In this example we want to find the share of Th replaced by Na at which the density of Th (fcc) comes to 12.98 g/cm³, within 0.60 g/cm³. We answer this with calculations using PBEsol in the unnamed code. Only 0, 25, 50 and 100 % are available as settings for the runs, and any answer must be chosen from among them.

Our first calculation, at 25 %, yields 9.84 g/cm³. This is too low, but from a single run we cannot yet tell which way to go, so we make a second run at 50 %. It gives 6.62 g/cm³. A linear estimate from the last two runs points to roughly 1 %. The nearest setting we can use is 0 %, which gives 12.67 g/cm³. This is close enough to 12.98 g/cm³ to count as a match, so no further runs are needed. In total we made three runs.

For reference, here are all of these runs again, in the order they were made.

<table>
<tr><th>share replaced (%)</th><th>density (g/cm³)</th></tr>
<tr><td>25</td><td>9.84</td></tr>
<tr><td>50</td><td>6.62</td></tr>
<tr><td>0</td><td>12.67</td></tr>
</table>